At which share of Pd replaced by Au does the mean nearest-neighbour distance of Pd (fcc) reach 2.777 Å, to within 0.008 Å? Calculations with r2SCAN in the unnamed code answer the question. The available runs cover 0, 25, 50, 75 and 100 % and nothing in between.

We start at 25 % and obtain 2.801 Å. The value is above the target. One point gives no direction, so we try 75 % next and get 2.876 Å. A linear estimate from the last two results points to about 9 %. We run the nearest available setting, 0 %, and get 2.763 Å. The result for 0 % and the result for 25 % lie on either side of 2.777 Å, and these two settings are neighbours, so nothing in between is available. Neither value is within the tolerance. The closest is 2.763 Å, obtained with 0 %, and a straight line between the two results reaches the target at about 9 %.

Listed below, in order of execution, are the runs that the text has just walked through.

```
share replaced (%)  mean nearest-neighbour distance (Å)
25                                                2.801
75                                                2.876
0                                                 2.763
```